Among 14 crystals of three elements, we want the one that reaches a minimum direct gap of 0.9 eV, within 0.2 eV. We compute the minimum direct gap with r2SCAN in the unnamed code, one crystal after another.

We know the formation energy of every candidate from earlier calculations. The table shows them.

| candidate | formation energy (eV/atom) |
|---|---|
| ZrHf3O8 (Cmmm) | -3.713 |
| ZnSnSb2 (I-42d) | -0.108 |
| ScIn3C3 (P6_3/mmc) | 0.389 |
| SiGeO4 (F-43m) | -2.304 |
| TiSiC2 (P-4m2) | -0.193 |
| SrSnO3 (Pnma) | -2.484 |
| SrPbO3 (I4/mcm) | -1.899 |
| Pb2TeSe (C2/m) | -0.580 |
| CaTiO3 (I4/mcm) | -3.433 |
| Li2GeF6 (P321) | -2.965 |
| Pb2SeS (P4/mmm) | -0.675 |
| BaSO4 (Cmcm) | -2.414 |
| CdSO4 (Cmcm) | -1.534 |
| ScAl3C3 (P6_3/mmc) | -0.547 |

Among crystals of three elements, a higher formation energy mostly goes with a smaller minimum direct gap, judging by earlier results. That guides our choice here. Our first calculation, for Li2GeF6, gives a minimum direct gap of 7.5 eV. Since we're above the target, we try ScIn3C3, with its higher formation energy of 0.389 eV/atom. It gives 0.6 eV. We take a linear estimate through the last two results: a formation energy of about 0.243 eV/atom. The best match left is ZnSnSb2, at -0.108 eV/atom, which gives 0.2 eV. The result for ZnSnSb2 moves away from the target, against the rule of thumb, so formation energy is not all that matters. We keep searching. Since we're below the target, we try ScAl3C3, with its lower formation energy of -0.547 eV/atom. It gives 1.7 eV. A straight line through the last two results puts the target at a formation energy of about -0.313 eV/atom. Of the crystals left, TiSiC2 comes nearest, at -0.193 eV/atom, and gives 0.8 eV. This crystal fits 0.9 eV, and the search ends here after five runs.